Tuning the lattice parameter a of K2TeO3 (P-3) by share of K replaced by Na

At which share of K replaced by Na does the lattice parameter a of K2TeO3 (P-3) reach 6.11 Å, within 0.03 Å? We answer this with calculations using SCAN in VASP. Only the following settings can be used in a run: 0, 25, 75 and 100 %.

We start at 75 %. The result is 5.91 Å. The result is too low, and one point does not give a direction. A second run at 25 % gives 6.09 Å. This is within the tolerance, so the search ends.